For a set of 14 crystals of two elements, a candidate with a band gap of 2.51 eV, within 0.20 eV, was sought. The calculations were performed with VASP 6.6.1 and DD-RSH-CAM, one candidate at a time. Prior to these calculations, all structures were relaxed at the r2SCAN+rVV10 level. For each candidate, the mean atomic mass is already known and is given in the table below.

| candidate | mean atomic mass (u) |
|---|---|
| BN (zinc blende) | 12.41 |
| SnO (Pbcm) | 67.35 |
| BN (Fmm2) | 12.41 |
| SrO (rock salt) | 51.81 |
| HfS2 (CdI2 type) | 80.87 |
| BN (wurtzite) | 12.41 |
| CO2 (rutile) | 14.67 |
| Se2C (rutile) | 56.65 |
| SnSe (Pnma) | 98.84 |
| BN (R3m) | 12.41 |
| GeS (Pnma) | 52.34 |
| SnS2 (CdI2 type) | 60.94 |
| CS2 (rutile) | 25.38 |
| WSe2 (P6_3/mmc) | 113.93 |

The choice of the next candidate was based on earlier results for crystals of two elements, according to which a higher mean atomic mass is mostly accompanied by a smaller band gap.

For SrO, the first candidate, the band gap was calculated as 6.43 eV.

As the value was too high, SnSe was taken next because of its higher mean atomic mass of 98.84 u. A value of 0.96 eV was obtained.

According to a linear estimate, the target corresponded to a mean atomic mass of about 85.51 u. The next candidate was HfS2 (80.87 u), which gave 1.85 eV.

A straight line through the last two results put the target at a mean atomic mass of about 67.54 u. Of the candidates left, SnO came nearest, at 67.35 u, and gave 2.44 eV.

With this value, the crystal sought was found, and no further candidates were examined.